Calculations with r2SCAN, run in the unnamed plane-wave code, are made one candidate at a time to find which of 15 crystals that contain zinc reaches a band gap of 1.918 eV, within 0.100 eV. The structures used here come from an earlier relaxation with PBE. Each candidate is listed here with its mean atomic mass, which needs no new calculation.

| candidate | structure | mean atomic mass (u) |
|---|---|---|
| K4ZnP2 | R-3m | 41 |
| CsYZn8 | C2/m | 74 |
| Zn3CdS4 | P3m1 | 55 |
| MgZn2O3 | Cm | 34 |
| ZnCu2PbS4 | I-4 | 66 |
| Zn2Al2CdO6 | R3m | 36 |
| Zn2SnO4 | Pbam | 45 |
| MgZn2Cd3O6 | P3m1 | 49 |
| MgZn2O3 | P-3m1 | 34 |
| MgZnSi2N4 | P2_1 | 25 |
| Zn7HgSe2S6 | Cm | 63 |
| Mg3ZnSn2O8 | Pm | 36 |
| ZnRuBiP | R3m | 102 |
| MnZnPd4 | P2_1/m | 91 |
| ZnGeP2 | R3m | 50 |

Earlier results indicate that, for crystals that contain zinc, the band gap is mostly smaller where the mean atomic mass is higher. The choice of candidates follows this pattern. Calculating MgZnSi2N4 first gives a band gap of 4.013 eV. Since the value is too high, we turn to Zn7HgSe2S6, with a higher mean atomic mass of 63 u. The result is 1.645 eV. A linear estimate based on the last two results points to a mean atomic mass of about 59 u, and Zn3CdS4, the nearest remaining candidate at 55 u, yields 2.007 eV. This crystal is the one that was looked for, and the search ends here.